## Finding a target formation energy among crystals that contain boron

Which of 10 crystals that contain boron has a formation energy of 0.48 eV/atom, within 0.04 eV/atom? The formation energy was calculated with r2SCAN+rVV10 in VASP 6.6.1, one candidate at a time. Below are the candidates with their mean atomic mass, a property known in advance.

| candidate | structure | mean atomic mass (u) |
|---|---|---|
| VBC2 | P6_3mc | 21.4 |
| GaBP2 | P-6m2 | 35.6 |
| InB2N3 | Cmcm | 29.7 |
| InBAsN | P3m1 | 53.6 |
| AlGa2BN4 | P3m1 | 29.2 |
| AlB2N3 | C2/m | 15.1 |
| Ga2B4AsN5 | Cm | 27.3 |
| GaBSb2 | Aem2 | 81.0 |
| GaBAsN | P-6m2 | 42.4 |
| InB2PN2 | I-4m2 | 32.6 |

Earlier results for crystals that contain boron show that those with a higher mean atomic mass mostly have a higher formation energy. This guides the choice of the next candidate.

The search begins with AlGa2BN4, which gives −0.67 eV/atom.

The value falls short, which points to a crystal with a higher mean atomic mass. Next is GaBSb2 (81.0 u), giving 0.48 eV/atom.

This crystal meets the target of 0.48 eV/atom and is the one we wanted. The search took two runs.